## Adjusting the share of Co replaced by Rh until Co3Ir (Pmm2) has the wanted lattice parameter b

The question is at which share of Co replaced by Rh the lattice parameter b of Co3Ir (Pmm2) reaches 4.186 Å, within 0.010 Å. I answer it with PET-OMat-S calculations in UPET 0.3.1. Keep in mind that the setup allows 0, 33.3, 66.7 and 100 % and nothing else.

At 66.7 %, the first run comes out at 4.302 Å. The value lies above the target. To find the direction, I add a run at 0 %, which gives 4.116 Å. From the last two runs, a linear estimate gives about 25 %. The nearest available setting is 33.3 %, and there I get 4.190 Å. That is within the tolerance, and the search stops here.